The aim is to find the biaxial strain in the (001) plane at which MgZnF4 (Cmmm) has an in-plane stress of 2.83 GPa, to within 0.30 GPa. Calculations use PBE in VASP. Calculations can be done at -2, -1, +1 and +2 % only.

A first calculation at −2 % yields −3.22 GPa. The current result is too low. It is known that more stretching needs more tensile stress. This points to +1 %, which gives 1.45 GPa. A straight line through the last two runs reaches the target at about +1.9 %. The nearest available setting is +2 %. It gives 2.78 GPa. The target is met within the tolerance, and the search is complete.